There are 13 crystals of space group C2/m that contain indium to choose from. The aim is a density of 3.12 g/cm³, within 0.20 g/cm³. Candidates are calculated one after the other with PBE in Quantum ESPRESSO.

Below, the candidates appear with their known mean atomic mass.

```
candidate	mean atomic mass (u)
In3Au5O4	116
Sr2TaInO6	57
Sc3AlIn2N6	40
In2O3	56
In3Cu5O4	61
In3Ag5O4	79
In2Si2O7	36
In3Au5Se4	137
LuInO3	68
K4LiInF8	31
YSc2InN4	44
Ba4NbInO8	63
Sc3In2N5	43
```

The choice is guided by a trend. For crystals of space group C2/m that contain indium, those with a higher mean atomic mass mostly show a higher density.

1. The search starts with In3Au5Se4, which gives 8.43 g/cm³.
2. The result lies above the target. We therefore turn to a crystal with a lower mean atomic mass: YSc2InN4, at 44 u. Its value is 5.72 g/cm³.
3. The value is too high. A lower mean atomic mass is called for, so K4LiInF8 comes next (31 u). The result is 2.90 g/cm³.
4. On a linear estimate, the target corresponds to a mean atomic mass of about 32 u. The nearest remaining candidate is In2Si2O7, with a mean atomic mass of 36 u. It yields 4.86 g/cm³.

The search ends here without a match. The results so far, together with the rule that guided the search, place the wanted crystal at a mean atomic mass between 31 u and 36 u. None of the untried candidates lies in that range. The closest result was that of K4LiInF8, at 2.90 g/cm³.